**A search of crystals that contain nitrogen for a target density**

The task is to find, among 15 crystals that contain nitrogen, a crystal whose density is 4.801 g/cm³, allowing a deviation of 0.300 g/cm³. We calculate the candidates one after another with SCAN in VASP 6.6.1. For every candidate the mean atomic mass is already known, as listed in the following table.

```
candidate,mean atomic mass (u)
Ge3N4 (Fd-3m),39.13
SrTaNO2 (P4mm),62.91
NbVN2 (Pmm2),42.97
MoN (WC type),54.98
TaNbN2 (P-6m2),75.47
InAlN2 (R3m),42.45
ZrSi2N4 (spinel),29.06
ScGaN2 (R-3m),35.67
GaN (wurtzite),41.87
BN (zinc blende),12.41
In4CN3 (Pm-3m),64.16
W3Mo2N5 (P-6m2),81.35
NaNO3 (R-3c),17.00
Al2InN3 (Cm),35.13
ScN (zinc blende),29.48
```

To choose among the candidates, we can draw on earlier results for crystals that contain nitrogen. In these, crystals with a higher mean atomic mass mostly have a higher density. A first calculation is made for TaNbN2. The result is 11.663 g/cm³. This is too high, so we next choose a crystal with a lower mean atomic mass: ScN, whose mean atomic mass is 29.48 u. It gives 3.369 g/cm³. The last two results define a straight line, which reaches the target at a mean atomic mass of approximately 37.42 u. The remaining candidate nearest to this is Ge3N4, with 39.13 u, and it gives 6.539 g/cm³. If we draw a straight line through the last two results, we expect the target near a mean atomic mass of 33.84 u. The closest remaining crystal is Al2InN3 (35.13 u), which yields 4.883 g/cm³. This crystal meets the target within the tolerance, which concludes the search.